In this protocol the biaxial strain in the (0001) plane is varied until the in-plane stress of Al3GaO6 (R-3), calculated with PBEsol in VASP, matches −10.86 GPa within 1.00 GPa. The setup permits computations at -2, -1, +1 and +2 %, and no further settings are included in the series.

We begin at +1 %, where the calculation yields 4.89 GPa. As the current result is too high and more stretching needs more tensile stress, the search continues on the side this indicates, with −1 %. That run gives −5.26 GPa. A straight line through the last two runs reaches the target at about −2.1 %. The nearest available setting is −2 %, and there the calculation gives −10.92 GPa. That is close enough to the target, so the search stops at this point, having taken three runs.